Calculations with PBEsol in CP2K are used to search 13 crystals that contain niobium for one whose Fermi velocity comes to 8.042 ×10⁵ m/s, allowing a deviation of 0.100 ×10⁵ m/s, with one candidate calculated at a time. Structural relaxation had been performed earlier with r2SCAN, and the resulting crystal structures were used as they were. The search can draw on the mean atomic mass, known for every candidate and set out in the table below.

| candidate | mean atomic mass (u) |
|---|---|
| Nb2V (I4/mmm) | 79 |
| NbVN2 (P-6m2) | 43 |
| TaNbSi2 (R-3m) | 83 |
| NbRh (Pmma) | 98 |
| NbRu (Cmmm) | 97 |
| TiNbSiGe (Cmm2) | 60 |
| TiNbCu2 (P4mm) | 67 |
| NbRh (P4/mmm) | 98 |
| Nb2CN (Imm2) | 53 |
| NbCrN2 (P-6m2) | 43 |
| TiNbN2 (P-6m2) | 42 |
| TiNbC2 (R-3m) | 41 |
| NbWMo (Fmm2) | 124 |

Among crystals that contain niobium, a higher mean atomic mass has mostly gone together with a higher Fermi velocity in earlier results, which provides a guide for the search. Starting with Nb2V, the calculation gives a Fermi velocity of 3.914 ×10⁵ m/s. This falls short of the target, and the search therefore turns to a crystal with a higher mean atomic mass, namely NbWMo (124 u). Its result is 8.020 ×10⁵ m/s. This is accordingly the crystal that the search set out to find.